### Setting the band gap of B8PN7 (Pm) by strain along [010] under uniaxial stress

The aim is to find the strain along [010] under uniaxial stress at which B8PN7 (Pm) has a band gap of 0.486 eV to within 0.020 eV, using PBEsol in Quantum ESPRESSO. Calculations can only be run at the following settings: -1.6, 0, +0.8 and +1.6 %.

At 0 % the result is 0.280 eV. The value lies below the target, so a second point at +0.8 % was calculated to fix the direction. It gives 0.396 eV.

Drawing a straight line through the last two results suggests about +1.42 %. The nearest setting we can use is +1.6 %, giving 0.496 eV. That is within the tolerance of the target, so the search stops here.